The task is to pick, from 12 nitrogen-doped crystals that contain oxygen, a crystal with a gap between filled and empty levels of 0.596 eV within 0.050 eV. We calculate the gap between filled and empty levels with PBEsol in VASP 6.6.1, one candidate at a time. Earlier calculations provide the change in volume per atom of each candidate, and we list these values here.

<table>
<tr><th>candidate</th><th>crystal structure</th><th>defect</th><th>change in volume (%)</th></tr>
<tr><td>GeO2</td><td>Pbcn</td><td>N-doped, cell of 24 atoms</td><td>0.9</td></tr>
<tr><td>ScTaO4</td><td>Cmmm</td><td>N-doped, −3% biaxial strain in the (100) plane, cell of 24 atoms</td><td>0.3</td></tr>
<tr><td>Si3SnO8</td><td>Cmmm</td><td>N-doped, cell of 48 atoms</td><td>0.4</td></tr>
<tr><td>ScAl2GaO6</td><td>Imm2</td><td>N-doped, cell of 40 atoms</td><td>0.9</td></tr>
<tr><td>CaAg2GeO4</td><td>I-42m</td><td>N-doped, cell of 32 atoms</td><td>-1.2</td></tr>
<tr><td>Al2O3</td><td>C2/m</td><td>N-doped, cell of 30 atoms</td><td>0.9</td></tr>
<tr><td>KTaO3</td><td>cubic perovskite</td><td>N-doped, cell of 40 atoms</td><td>0.6</td></tr>
<tr><td>BiSbO4</td><td>Cmmm</td><td>N-doped, cell of 24 atoms</td><td>-0.5</td></tr>
<tr><td>MgCO3</td><td>R-3c</td><td>N-doped, cell of 30 atoms</td><td>0.9</td></tr>
<tr><td>ZrSi3O8</td><td>C2</td><td>N-doped, cell of 24 atoms</td><td>2.2</td></tr>
<tr><td>Ag2O</td><td>Pn-3m</td><td>N-doped, cell of 24 atoms</td><td>-0.9</td></tr>
<tr><td>SiGeO4</td><td>Cmmm</td><td>N-doped, cell of 24 atoms</td><td>0.8</td></tr>
</table>

The choice is guided by a trend seen in earlier results for nitrogen-doped crystals that contain oxygen: a larger change in volume per atom mostly comes with a larger gap between filled and empty levels. A first calculation for N-doped CaAg2GeO4 yields a gap between filled and empty levels of 0.000 eV. That falls short, so a crystal with a larger change in volume per atom is next. For N-doped BiSbO4, with a change in volume per atom of -0.5 %, we find 0.000 eV. Since the result is too low, we move to N-doped KTaO3, whose change in volume per atom of 0.6 % is larger. Its result is 0.000 eV. This is too low, so we turn to a crystal with a larger change in volume per atom: N-doped ZrSi3O8, with 2.2 %. It gives 0.580 eV. That settles the search: this crystal is the one that was looked for.